Find, with PBEsol in Quantum ESPRESSO, the share of Ti replaced by Zr that gives TiN (rock salt) an entropy at 298 K of 16.42 J/(K·mol of atoms) within 0.20 J/(K·mol of atoms). The available settings are 0, 25, 50, 75 and 100 %, and no others.

The first run, at 75 %, gives 18.50 J/(K·mol of atoms). Too high, so a probe at 100 % follows and gives 18.57 J/(K·mol of atoms).

The last step led away from the target. The other side, at 50 %, gives 17.78 J/(K·mol of atoms). Not far enough yet. Further on, at 25 %, the result is 16.55 J/(K·mol of atoms). The target of 16.42 J/(K·mol of atoms) is met within the tolerance, and the search stops here.